Adjusting the strain along a shortest lattice vector under uniaxial stress to obtain a chosen electron affinity for ScBiTe2Se (single layer)

At which strain along a shortest lattice vector under uniaxial stress does the electron affinity of ScBiTe2Se (single layer) come to 4.747 eV, within 0.005 eV? This is determined here by calculations with PBEsol, carried out in GPAW 26.7.0. Only the settings 0, +1.2, +2.4 and +4.8 % were available for the runs.

A first calculation at 0 % returns 4.725 eV. The opening run sat at one end of the available settings, and the value it produced was too low. The remaining candidates all lie on one side, so +1.2 % comes next. Its result is 4.746 eV. This meets the target of 4.747 eV within the tolerance, so the search stops after two runs.